# Searching crystals of space group Pmma for a given Debye temperature

Goal: a Debye temperature of 697.0 K, with a tolerance of 20.0 K. Candidates: 13 crystals of space group Pmma. Method: PBEsol in the unnamed code, one crystal per run. The mean nearest-neighbour distance of every candidate is known from earlier calculations and listed below.

```
candidate  mean nearest-neighbour distance (Å)
IrW                                      2.712
VCrB4                                    1.891
ZrTaV4                                   2.623
TaVB4                                    1.936
TaNbPd2                                  2.684
TaNbN2                                   2.192
TaNbC2                                   2.221
SrCa                                     3.975
RuW                                      2.673
Li2ZnAl                                  2.626
TaNbP2                                   2.515
SrCaGe2O6                                2.032
CoW                                      2.570
```

Among crystals of space group Pmma, those with a larger mean nearest-neighbour distance mostly have a lower Debye temperature, according to earlier results. The choice follows that. To begin, VCrB4 was calculated. It gives 1057.8 K. To bring the value down, the next candidate has a larger mean nearest-neighbour distance: Li2ZnAl (2.626 Å). It returns 500.8 K. The last two points suggest, on a straight line, a mean nearest-neighbour distance of about 2.367 Å. With 2.221 Å, TaNbC2 is the closest remaining choice, giving 557.8 K. To bring the value up, the next candidate has a smaller mean nearest-neighbour distance: TaVB4 (1.936 Å). It returns 814.5 K. A straight line through the last two results puts the target at a mean nearest-neighbour distance of about 2.066 Å. Closest among those left is SrCaGe2O6 (2.032 Å), which gives 700.6 K. That matches 697.0 K within the tolerance, so this is the crystal.